### Selecting a crystal by minimum optical phonon frequency from crystals that contain silver

Among 9 crystals that contain silver, we look for one whose minimum optical phonon frequency equals 129 cm⁻¹, within 4 cm⁻¹, calculating one candidate after another with r2SCAN in the unnamed plane-wave code.

The following table lists the volume per atom for each candidate, taken from earlier calculations.

| candidate | volume per atom (Å³) |
|---|---|
| SrZrAg2S4 (Cmm2) | 22.17 |
| CuAgPt (half-Heusler) | 16.55 |
| InAgHg2Te4 (I-42m) | 34.78 |
| GaCd2AgSe4 (I-42m) | 26.84 |
| AlAgO2 (P6_3/mmc) | 11.01 |
| LiAgB2O4 (I-4) | 8.51 |
| ZnCuAgSiS4 (I-4) | 19.29 |
| Al3Ag (P-6m2) | 16.32 |
| AgRh3 (P4/mmm) | 14.59 |

For crystals that contain silver, earlier results indicate that the volume per atom and the minimum optical phonon frequency mostly move in opposite directions. The search therefore picks candidates by their volume per atom. The first candidate is GaCd2AgSe4, with a minimum optical phonon frequency of 33 cm⁻¹. To bring the result up toward the target, we choose a smaller volume per atom: LiAgB2O4 with 8.51 Å³, giving 127 cm⁻¹. The search therefore ends with this crystal as the one sought.